# Minimum direct gap of LiNbO2 (P6_3/mmc) as a function of strain along [11-20] under uniaxial stress

A series of evGW@r2SCAN calculations with VASP was used to identify the strain along [11-20] under uniaxial stress at which the minimum direct gap of LiNbO2 (P6_3/mmc) comes to 2.61 eV, within 0.01 eV. The crystal structures had previously been relaxed with r2SCAN. Calculations are available only at the following settings: -3, -2, -1 and 0 %.

The search started at 0 % with a result of 2.73 eV. The first run used the extreme setting and returned a value that was too high. This left settings on a single side of it, of which -1 % was tried next. The result was 2.67 eV. Drawing a straight line through the two most recent runs gives an estimate of about -2.0 %. The nearest setting available is -2 %, which yields 2.61 eV. The tolerance is thus satisfied, and the search terminates after three runs.

All of the calculations discussed in this section are listed below in the order of execution.

| strain (%) | minimum direct gap (eV) |
|---|---|
| 0 | 2.73 |
| -1 | 2.67 |
| -2 | 2.61 |